Our aim is a crystal with a Debye temperature of 508.2 K, within 10.0 K, among 10 crystals that contain titanium. We calculate candidates one after the other with PET-OMat-S in UPET.

The following table gives the known mean atomic mass for each candidate.

```
candidate,mean atomic mass (u)
TiPt6Si2 (P-6),142
Ti3TaC2 (P6_3/mmc),58
Y2TiCuO6 (P2_1/m),39
TiMoSi2 (Pmn2_1),50
TiNi6Si3Ge3 (P-6m2),54
TiC (zinc blende),30
HfTi7N8 (P2/m),39
Ti8Mn4BeOs3 (Pm-3m),74
Hf2TiNiSi4 (Pm),72
NaTiAs (P4/nmm),49
```

For crystals that contain titanium, earlier results show that the Debye temperature mostly falls as the mean atomic mass rises, with a higher mean atomic mass giving a lower Debye temperature. This steers the search. First we calculate Ti8Mn4BeOs3 and obtain 405.3 K. To bring the value up, we take TiNi6Si3Ge3, a crystal with a lower mean atomic mass of 54 u. The result is 459.9 K. The result is too low, so we move to a crystal with a lower mean atomic mass: Y2TiCuO6, with 39 u. It gives 508.9 K. With this result the crystal matches 508.2 K, and the search stops after three runs.